Locating the strain along [110] under uniaxial stress at which CdSe (zinc blende) reaches a set density

Using the unnamed code with HSE06, we vary the strain along [110] under uniaxial stress for CdSe (zinc blende) until its density comes to 5.51 g/cm³, within 0.01 g/cm³. Runs are possible only at -3, -1.5, 0, +1.5 and +3 %, so the answer is limited to these settings.

We start at 0 % and obtain 5.48 g/cm³.

So far the result is too low. It is known that stretching a crystal usually lowers its density. This points to -3 % as the next setting, which yields 5.54 g/cm³.

The straight line through the last two results meets the target at roughly -1.5 %. Running at the nearest setting, -1.5 %, gives 5.51 g/cm³.

With this, the target is met and the search is complete.

The table below lists all runs described above, in the order in which they were made.

| strain (%) | density (g/cm³) |
|---|---|
| 0 | 5.48 |
| -3 | 5.54 |
| -1.5 | 5.51 |